## Thickness of a film with (10-10) faces as a control on the band gap of CdTe (wurtzite)

For CdTe (wurtzite), the goal is a band gap of 1.865 eV within 0.030 eV, and the thickness of a film with (10-10) faces that gives it is sought through HSE06@PBE calculations in GPAW 26.7.0. The crystal structures had been relaxed with PBEsol before these calculations. Only the settings 4, 7.9, 11.9 and 15.9 Å were available for the runs.

At 7.9 Å, the first run yields 2.107 eV. The result lies above the target. To find out which way to move, the next run is made at 15.9 Å, which gives 1.852 eV. Here the target of 1.865 eV is met within the tolerance, after two runs in total.